### A search among crystals that contain selenium for a chosen transverse speed of sound

Among 11 crystals that contain selenium, which one has a transverse speed of sound of 3.13 km/s to within 0.05 km/s? We calculate the transverse speed of sound with MACE-MPA-0 in MACE 0.3.16, taking one candidate at a time.

For each candidate, the volume per atom is already known from earlier calculations, and we list it below.

```json
[
  {"candidate": "Cd4Te2SeS (R3m)", "volume per atom (Å³)": 32.471},
  {"candidate": "Fe2TeSeS2 (Pm)", "volume per atom (Å³)": 15.968},
  {"candidate": "LaScTa2Se8 (Cm)", "volume per atom (Å³)": 28.009},
  {"candidate": "ZnBeCdSe3 (P3m1)", "volume per atom (Å³)": 23.538},
  {"candidate": "PdSe2 (Pa-3)", "volume per atom (Å³)": 20.415},
  {"candidate": "Cd4HgSe2S3 (R3m)", "volume per atom (Å³)": 28.000},
  {"candidate": "ZnHg3Se4 (Cm)", "volume per atom (Å³)": 29.021},
  {"candidate": "Na7LiSe4 (P-43m)", "volume per atom (Å³)": 25.860},
  {"candidate": "Zn8SeS6O (F-43m)", "volume per atom (Å³)": 19.470},
  {"candidate": "Mg2Hg2SeS3 (R3m)", "volume per atom (Å³)": 26.120},
  {"candidate": "RbAu3Se2 (P-3m1)", "volume per atom (Å³)": 31.665}
]
```

The search is guided by a trend seen in earlier results for crystals that contain selenium, namely that those with a larger volume per atom mostly have a lower transverse speed of sound.

Our first calculation is for Zn8SeS6O, and the result is 2.65 km/s. Too low. Following the rule of thumb, we move to a smaller volume per atom and calculate Fe2TeSeS2 (15.968 Å³), which gives 3.10 km/s. Since the result falls within the tolerance, the search ends with this crystal.